Finding a crystal with a given mean nearest-neighbour distance among crystals of two elements

Using VASP with r2SCAN, we calculate the mean nearest-neighbour distance of 12 crystals of two elements one at a time, until one reaches 2.801 Å within 0.030 Å.

The table below lists the mean atomic mass of each candidate, which is already known.

| candidate | structure | mean atomic mass (u) |
|---|---|---|
| Si9Ge | R3m | 32.5 |
| Ga4Cl7 | R-3m | 47.9 |
| InSn | CsCl type | 116.8 |
| Zr3Cu | Cu3Au type | 84.3 |
| Al2Ru | I4/mmm | 51.7 |
| ZrHf | CsCl type | 134.9 |
| BiAs | R3m | 142.0 |
| ZrO | P-62m | 53.6 |
| Ni3Pb | Cu3Au type | 95.8 |
| BaO | rock salt | 76.7 |
| AlCl3 | ReO3 type | 33.3 |
| BeSe | rock salt | 44.0 |

The choice is guided by earlier results for crystals of two elements: where the mean atomic mass is higher, the mean nearest-neighbour distance is mostly larger as well.

First up is AlCl3: 2.322 Å.

The value lies below the target. Next is Zr3Cu, whose mean atomic mass of 84.3 u is higher, and it gives 3.042 Å.

A straight line through the last two results puts the target at a mean atomic mass of about 67.2 u. Of the candidates left, BaO comes nearest with 76.7 u, and it gives 2.792 Å.

This crystal is the one sought, so the search ends after three runs.